We have 17 crystals of three elements and want one whose maximum zone-centre phonon frequency without LO shift is 897.33 cm⁻¹, give or take 30.00 cm⁻¹. The maximum zone-centre phonon frequency without LO shift is calculated with PBEsol in the unnamed plane-wave code, one candidate at a time. The table below collects the mean nearest-neighbour distance of each candidate, taken from earlier calculations.

```json
[
  {"candidate": "In2AuSn", "structure": "P-6m2", "mean nearest-neighbour distance (Å)": 2.9263},
  {"candidate": "AlIn3P4", "structure": "P3m1", "mean nearest-neighbour distance (Å)": 2.4731},
  {"candidate": "MgZr2Ti", "structure": "P4/mmm", "mean nearest-neighbour distance (Å)": 2.9792},
  {"candidate": "Hf3SnO8", "structure": "P-43m", "mean nearest-neighbour distance (Å)": 2.0577},
  {"candidate": "TiAl4Mo", "structure": "Amm2", "mean nearest-neighbour distance (Å)": 2.6601},
  {"candidate": "K3TaO8", "structure": "I-42m", "mean nearest-neighbour distance (Å)": 1.8325},
  {"candidate": "InCu4Au", "structure": "F-43m", "mean nearest-neighbour distance (Å)": 2.5861},
  {"candidate": "Ba3ZnO", "structure": "Pm-3m", "mean nearest-neighbour distance (Å)": 2.9072},
  {"candidate": "NiRu2Si6", "structure": "I4/mmm", "mean nearest-neighbour distance (Å)": 2.3799},
  {"candidate": "Zn2AlCu5", "structure": "I4/mmm", "mean nearest-neighbour distance (Å)": 2.5490},
  {"candidate": "Ti2SiGe", "structure": "P2/m", "mean nearest-neighbour distance (Å)": 2.6034},
  {"candidate": "InNi3Sn2", "structure": "P6/mmm", "mean nearest-neighbour distance (Å)": 2.6014},
  {"candidate": "MgZnTe2", "structure": "Pmc2_1", "mean nearest-neighbour distance (Å)": 2.6684},
  {"candidate": "GaIn3N4", "structure": "P-43m", "mean nearest-neighbour distance (Å)": 2.0416},
  {"candidate": "TaVS5", "structure": "P-1", "mean nearest-neighbour distance (Å)": 2.2540},
  {"candidate": "PbSO3", "structure": "P2_1/m", "mean nearest-neighbour distance (Å)": 1.7506},
  {"candidate": "Na4HgP2", "structure": "R-3m", "mean nearest-neighbour distance (Å)": 2.6814}
]
```

For crystals of three elements, past results suggest that a lower maximum zone-centre phonon frequency without LO shift usually comes with a larger mean nearest-neighbour distance. We pick candidates with that in mind.

Starting with Ba3ZnO, we get a maximum zone-centre phonon frequency without LO shift of 152.99 cm⁻¹. Too low. Going to a smaller mean nearest-neighbour distance, we tried PbSO3 (1.7506 Å) and got 913.74 cm⁻¹. So this is the crystal we were looking for, and the search ends after two runs.